Among 9 crystals that contain oxygen, one with a volume per atom of 13.331 Å³ within 0.200 Å³ is sought. Candidates are calculated one after another using r2SCAN in VASP.

Already known for all candidates is the mean atomic mass, shown in the table below.

\begin{tabular}{lrr}
\hline
candidate & structure & mean atomic mass (u) \\
\hline
TaNb3Ga4O16 & C2 & 41.4 \\
HfTi2Pb3O9 & Pmm2 & 69.3 \\
ZnO & zinc blende & 40.7 \\
ZnSnO2 & I-42d & 54.0 \\
CaLaTiFeO6 & F-43m & 37.9 \\
Rb2TaNbO6 & Fm-3m & 54.1 \\
RuPb2BiO6 & Fm-3m & 82.0 \\
La2AsO2 & I4/mmm & 76.9 \\
MgZnGeO4 & C2/m & 32.3 \\
\hline
\end{tabular}

Earlier results for crystals that contain oxygen show that those with a higher mean atomic mass mostly have a larger volume per atom. This trend guides the choice of candidates.

The initial calculation, for ZnO, yields 11.874 Å³. As the result falls short of the target, the next candidate has a higher mean atomic mass. This is Rb2TaNbO6, at 54.1 u, which gives 13.189 Å³. This crystal is therefore the one sought, and the search ends.